# Si7Ge (Pm): mean nearest-neighbour distance against shear strain between [010] and [100]

The shear strain between [010] and [100] is sought at which Si7Ge (Pm) has a mean nearest-neighbour distance of 2.366 Å, with a tolerance of 0.001 Å. Calculations with PET-OMat-S in UPET 0.3.1 decide the question. The set of permitted settings is restricted to 0, +1.5, +3 and +4.5 %.

Run 1: at +3 %, result 2.363 Å. Too low. With one point the direction is undetermined, so the next run is at +1.5 %: 2.366 Å. The deviation from 2.366 Å is within the tolerance. The search is complete after two runs.